Target: a band gap of 0.669 eV, give or take 0.060 eV. Candidates: 8 crystals of space group Ibam. Method: PBEsol in VASP 6.6.1, one crystal per run. Earlier calculations give the formation energy for each candidate, as follows.

```
candidate   formation energy (eV/atom)
Na2CaSe2                         −1.27
Cs2MnS2                          −0.96
Li2Tl2SnS4                       −0.71
Na2SnAs2                         −0.29
K2SnAs2                          −0.39
Cs2CoSe2                         −0.71
Na2ZnS2                          −0.99
Na2MgSe2                         −1.12
```

In earlier results for crystals of space group Ibam, formation energy and band gap mostly move in opposite directions: a higher formation energy, a smaller band gap. That tells us where to look.

1. Starting with Cs2MnS2, we get a band gap of 0.995 eV.
2. The result is above the target, so we move to a higher formation energy. Li2Tl2SnS4 has −0.71 eV/atom and gives 1.709 eV.
3. Li2Tl2SnS4 went the wrong way, against the rule of thumb. The formation energy does not decide everything. We continue. Since that is too high, we pick a crystal with a higher formation energy, namely Na2SnAs2 at −0.29 eV/atom. It gives 0.662 eV.

That fits, so the search stops with this crystal after three runs.